At which biaxial strain in the (0001) plane does the basal-plane product of resistivity and mean free path of Os (hcp) come to 6.24 ×10⁻¹⁶ Ω m², within 0.03 ×10⁻¹⁶ Ω m²? The question is addressed by calculations with PBEsol, carried out in ABINIT 10.8.3. Runs can be carried out at -1.6, -0.8, 0, +0.8 and +1.6 %, and at no other settings.

The first run, at 0 %, gives 6.37 ×10⁻¹⁶ Ω m². This is above the target, and a single run does not show in which direction to move, so a second run is made at -0.8 %. It gives 6.23 ×10⁻¹⁶ Ω m². That value is acceptable, and the search is complete. By interpolation between the runs, the value of exactly 6.24 ×10⁻¹⁶ Ω m² corresponds to about -0.743 %.